Finding the thickness of a film with (100) faces at which WO3 (P4/ncc) reaches a target mean nearest-neighbour distance

We sought the thickness of a film with (100) faces at which the mean nearest-neighbour distance of WO3 (P4/ncc) reaches 1.8014 Å, within 0.0020 Å, using PBE calculations in VASP. Only the settings 5.3, 8, 10.7 and 13.4 Å are accessible in the present set of runs.

We started at 5.3 Å, which gives 1.7781 Å. 8 Å was tried next, because the first run, made at the end of the range of settings, gave a value that was too low and left candidates on one side only. It gave 1.7899 Å. That step was correct in direction but too short. At 10.7 Å, further on, the result is 1.8014 Å. No further settings were tried, as this value falls within the tolerance. The search thus required three runs.